The task is to locate the biaxial strain in the (0001) plane at which Mg8TeSe3S4 (P3m1) reaches a volume per atom of 26.077 Å³, with a tolerance of 0.050 Å³. Calculations were done with PBE in VASP 6.6.1. Runs are available only at 0, +0.75, +1.5 and +2.25 %.

Run 1 was made at 0 % and gave 25.732 Å³. Current result: too low. It is known that stretching a crystal usually gives it more volume. That points to +0.75 %, which gives 25.969 Å³. Since the last step moved toward the target without reaching it, the next run is at +1.5 %. Result: 26.205 Å³. Between +0.75 % and +1.5 %, which are adjacent settings, the results straddle the target of 26.077 Å³. Neither falls within tolerance, so the search stops with no setting found. +0.75 % comes closest with 25.969 Å³, and a straight line between the two results gives roughly +1.09 %.